Among 12 crystals of four elements, is there one whose minimum direct gap comes to 3.456 eV, within 0.100 eV? The minimum direct gap of each candidate is worked out in turn, using MS2 in VASP. The crystal structures had already been relaxed with r2SCAN+rVV10 before these calculations were made.

The candidates and their known values of mean atomic mass are these:

| candidate | structure | mean atomic mass (u) |
|---|---|---|
| GeSnSeS | P2_1/m | 76 |
| WMo3Te6S2 | Imm2 | 108 |
| GeSnPb2F8 | P4mm | 63 |
| Sn4TeSe2S | Pm | 99 |
| SiPbTeC | R3m | 94 |
| Ca2GeSnF8 | P4mm | 35 |
| Pb4TeSe2S | Pm | 143 |
| Ge4TeSe2S | Pm | 76 |
| Sr2GeSnF8 | P4mm | 43 |
| NbSn2BiO6 | R3 | 64 |
| NbTl3P2Cl2 | Fmm2 | 105 |
| GeBiSbTe4 | R3m | 131 |

Looking at earlier results for crystals of four elements, a higher mean atomic mass generally comes with a smaller minimum direct gap. This trend, limited to crystals of four elements, shapes the search.

The first candidate is Sr2GeSnF8, with a minimum direct gap of 3.771 eV. The last result is too high. Going to a higher mean atomic mass means GeSnPb2F8, with 63 u, and its result is 3.514 eV. With that result, the search has found its crystal, after two runs.